This workflow searches 14 point defects in crystals that contain platinum for a change in volume per atom of 2.538 %, accepting results within 0.200 %. Each candidate is calculated in turn with rev-vdW-DF2 in Quantum ESPRESSO. Each candidate's distance to the site's neighbours has already been calculated. The values are summarised in the table below.

| candidate | crystal structure | defect | mean distance to neighbours (Å) |
|---|---|---|---|
| ZrTiPt2Te8 | P2/m | 12.5% Bi | 2.7915 |
| PtSnTe2S2 | P2/m | 12.5% Br | 2.8332 |
| PtSeS | P3m1 | 25% P | 2.3981 |
| PtSe2 | CdI2 type | Al-doped, cell of 27 atoms | 2.5368 |
| HfPtSe4 | P-3m1 | 25% Sb | 2.6573 |
| Pt3Se5S | P3m1 | 20% Sb | 2.6298 |
| Pt2Se3S | P3m1 | 16.7% Br | 2.7201 |
| PtTeSe | C2/m | 25% In | 2.7601 |
| TiPtSe2S2 | P-3m1 | Sc-doped, cell of 24 atoms | 2.5690 |
| PdPtTe2 | R3m | 25% As | 2.4572 |
| Pt3Te2Se2S2 | P3m1 | As-doped, cell of 36 atoms | 2.5467 |
| NbPt2Se6 | P-3m1 | 25% Bi | 2.8514 |
| Hf2PtSn2Se10 | P3m1 | 10% Cl | 2.8539 |
| PdPtSe4 | P2_1/c | Au-doped, cell of 24 atoms | 2.5938 |

The choice of candidate is guided by earlier results for point defects in crystals that contain platinum: in these, the distance to the site's neighbours and change in volume per atom mostly rise together, so a larger distance to the site's neighbours points to a larger change in volume per atom. First, Al-doped PtSe2 is calculated, giving 1.304 %. As the value falls short of the target, a crystal with a larger distance to the site's neighbours is chosen next. This is Pt3Se5S with 20% Sb, at 2.6298 Å, and the result is 1.406 %. Since the value is too low, Pt2Se3S with 16.7% Br is tried next because of its larger distance to the site's neighbours of 2.7201 Å. Its result is 2.443 %. As this falls within the tolerance, the search ends with this crystal after three runs.